Among 13 crystals of four elements, we look for one whose band gap lies within 0.10 eV of 3.63 eV. The calculations use CP2K at the PBEsol level, one candidate at a time.

Earlier calculations give the following values of mean nearest-neighbour distance for the candidates.

```
candidate,mean nearest-neighbour distance (Å)
Sc2AlInN4 (I-4m2),2.14
LuScTi2O7 (C2),1.88
Zr3Ru2WSi3 (Amm2),2.57
TaAlAgRu (F-43m),2.72
LuScTa2O8 (P2),1.95
LuAl2BiO6 (R3),1.98
RbNa2BiI6 (Fm-3m),3.39
Hf3Rh3SiGe2 (P-6),2.56
ZrSiSnC (P3m1),2.29
CaTi2SnO6 (P4mm),1.99
Si4Ge4PbC (R3m),2.32
MgCdSeS (Pmm2),2.53
CoIrRuSi6 (Imm2),2.31
```

In earlier results for crystals of four elements, crystals whose mean nearest-neighbour distance is larger mostly have a band gap that is smaller. This trend steers the search. For the first candidate, Si4Ge4PbC, the result is 0.00 eV. Too low. The next choice is LuScTi2O7, whose mean nearest-neighbour distance of 1.88 Å is smaller, and it yields 3.65 eV. As this falls within the tolerance, the search ends with this crystal after two runs.